A search among crystals of space group P3m1 for a given net spin moment per atom

The search looks among 16 crystals of space group P3m1 for one with a net spin moment per atom of 1.1 μB ± 0.1 μB. Candidates are calculated one by one with PBE in SIESTA 5.4.2.

For each candidate, the density of states near the Fermi level is known from earlier calculations:

```
candidate   DOS within 0.2 eV of the Fermi level (states/eV per atom)
NiAg2Pt                                                           1.0
Fe2NiPt                                                           1.0
Co2NiIr                                                           1.3
CoCu                                                              0.7
AlNi2Ag                                                           1.0
Fe2NiCu                                                           0.8
Co3Ag2Ru                                                          1.0
Ta2Cr3CN4                                                         0.5
TiVCrN3                                                           0.5
Fe2CoNi                                                           1.0
AlCoNi                                                            1.0
Co2Ni2SiGe                                                        0.8
CoPdPt                                                            1.1
Co3Ni2Ru                                                          1.1
CoPtAsI                                                           0.6
TiCrN2                                                            0.6
```

Among crystals of space group P3m1, a higher density of states near the Fermi level has mostly gone with a larger net spin moment per atom in earlier results, and the search uses this as a guide. We start with NiAg2Pt: 0.2 μB. To bring the value up, Co2NiIr is chosen for its higher density of states near the Fermi level of 1.3 states/eV per atom. It yields 1.1 μB. This crystal meets the target of 1.1 μB, and the search stops here.